Selecting a crystal from films with (11-20) faces by its electron affinity

To find which of 12 films with (11-20) faces reaches an electron affinity of 2.40 eV within 0.07 eV, the candidates are calculated in turn with HSE06@PBE in GPAW 26.7.0. Before these calculations, the structures had been relaxed with a different method, PBE.

The following table gives the band gap of the candidates, as obtained in earlier calculations.

| candidate | crystal structure | film | band gap (eV) |
|---|---|---|---|
| Al2CO(11-20) | P-6m2 | 10.4 Å | 3.3 |
| GaBP2(11-20) | P3m1 | 7.1 Å | 1.7 |
| CsMgCl3(11-20) | P6_3/mmc | 7.4 Å | 6.0 |
| ZnCd2SeS2(11-20) | P3m1 | 6.2 Å | 2.7 |
| CdS(11-20) | wurtzite | 4.2 Å | 3.2 |
| AlGa2As2P(11-20) | P3m1 | 4.0 Å | 2.5 |
| Zn2SeS(11-20) | P3m1 | 7.9 Å | 3.3 |
| Al2GaSb3(11-20) | P3m1 | 8.8 Å | 1.3 |
| ZnBeSe2(11-20) | P3m1 | 3.9 Å | 4.3 |
| GeSnSe2(11-20) | R3m | 6.2 Å | 1.0 |
| ZnTe(11-20) | wurtzite | 8.7 Å | 2.8 |
| MgO(11-20) | P6_3/mmc | 7.0 Å | 4.5 |

Earlier results for films with (11-20) faces show that those with a larger band gap mostly have a smaller electron affinity. The next candidate is chosen with this in mind. The first candidate is AlGa2As2P(11-20), with a calculated electron affinity of 3.38 eV. Since the value is too high, a candidate with a larger band gap is chosen next. This is MgO(11-20), whose band gap is 4.5 eV, and its result is 2.09 eV. By a straight line through the two latest results, the target lies near a band gap of 4.0 eV. So next is ZnBeSe2(11-20), at 4.3 eV: 2.67 eV. With the results at hand and the rule that steered the search, a suitable crystal would have a band gap somewhere between 4.3 eV and 4.5 eV. Among the candidates not yet tried, none lies in that range, and the search is closed after three runs. For reference, the closest value found was 2.67 eV, obtained for ZnBeSe2(11-20).